Our task is to find the strain along [010] under uniaxial stress that brings the uniaxial stress of GaGeSnSb3Te8 (Pm) to 0.5 GPa, within 0.1 GPa. Each trial is a calculation with PBE+D3(BJ), run in VASP. Only a fixed set of settings can be run: -2.4, -1.2, +1.2 and +2.4 %.

At -2.4 %, the starting point, the value comes out as -1.2 GPa. Here the result is too low. Since more stretching needs more tensile stress, we can tell where to look rather than guess. The next run uses -1.2 %, and it yields -0.6 GPa. The last two runs define a straight line. It meets the target at about +1.0 %, so we take the nearest setting, +1.2 %. The result is 0.5 GPa. That is close enough to 0.5 GPa, and we can stop here.